Here we search 11 crystals of space group P31m for a transverse speed of sound of 4.145 km/s. The tolerance is 0.040 km/s. We calculate one candidate after the other with r2SCAN in the unnamed plane-wave code. We already know the volume per atom of each candidate from earlier calculations:

```
candidate    volume per atom (Å³)
Si6Ge5Sn                    22.21
AlGa2In3P6                  22.99
AlGa2In3As6                 25.59
Al5InP6                     21.32
Al3GaIn2N6                  12.20
AlGa3In2N6                  12.49
Al2GaIn3N6                  13.09
ScAl2In3N6                  13.53
Si2SnC                      17.41
AlGa2In3N6                  13.27
Al3Ga2InP6                  21.23
```

Earlier results for crystals of space group P31m link the two properties the opposite way: a larger volume per atom mostly comes with a lower transverse speed of sound. This holds for crystals of space group P31m, and we use it to guide the choice.

1. Our first calculation is for Al5InP6. It gives 4.080 km/s.
2. That is too low. So next we pick a crystal with a smaller volume per atom: Al3Ga2InP6, at 21.23 Å³. It gives 3.795 km/s.
3. The rule of thumb fails for Al3Ga2InP6. Its result is further from the target. Other things matter besides the volume per atom. We go on. We are below the target. So we look for a smaller volume per atom. Si2SnC, at 17.41 Å³, gives 4.167 km/s.

It meets the target within the tolerance. We have found our crystal.